The task in this entry is to find the biaxial strain in the (010) plane at which the volume per atom of Mo2Te3S (Imm2) comes to 23.90 Å³, with a tolerance of 0.03 Å³. I use rev-vdW-DF2 in VASP 6.6.1. For this question I am restricted to runs at -1, -0.5, 0, +0.5 and +1 %.

I start at 0 % and obtain 23.72 Å³. The value so far is too low. Since stretching a crystal usually gives it more volume, I move to +1 %, which gives 24.07 Å³. From the last two runs, a straight line points to about +0.51 %. At +0.5 %, the nearest available setting, the result is 23.90 Å³. The result 23.90 Å³ at +0.5 % lies close enough to 23.90 Å³, and I stop here, having made three runs.

All runs mentioned above appear in the following table in the order of their making.

```
strain (%)  volume per atom (Å³)
0                          23.72
1                          24.07
0.5                        23.90
```